**Setting the mean nearest-neighbour distance of HfSn2S6 (single layer) by means of biaxial strain in its plane**

The mean nearest-neighbour distance of HfSn2S6 (single layer) depends on the biaxial strain in its plane. The aim is a value of 2.5787 Å, within 0.0020 Å. The runs use r2SCAN in VASP. Calculations are available only at 0, +1.2, +2.4 and +4.8 %.

The starting point is 0 %. There the value is 2.5566 Å.

A result that is too low calls for a change of setting. The change is chosen because stretching a crystal usually moves its atoms apart. +2.4 % is taken next. It yields 2.5785 Å. The tolerance is met. The search took two runs in total.